# Finding the biaxial strain in the (001) plane that gives Hf2SiSnO8 (I-4m2) a chosen density

In this search, the setting that changes is the biaxial strain in the (001) plane, and the goal is a density of 7.37 g/cm³ for Hf2SiSnO8 (I-4m2), within 0.02 g/cm³. All runs use r2SCAN in VASP. The calculations can only be carried out at a fixed set of settings, namely -1, 0, +1 and +2 %.

At -1 %, the starting point, the result is 7.48 g/cm³. It is known that stretching a crystal usually lowers its density. Because the result obtained so far is too high, the next run uses 0 %, and it yields 7.38 g/cm³. With this, the target of 7.37 g/cm³ is met within the tolerance, and no further runs are needed.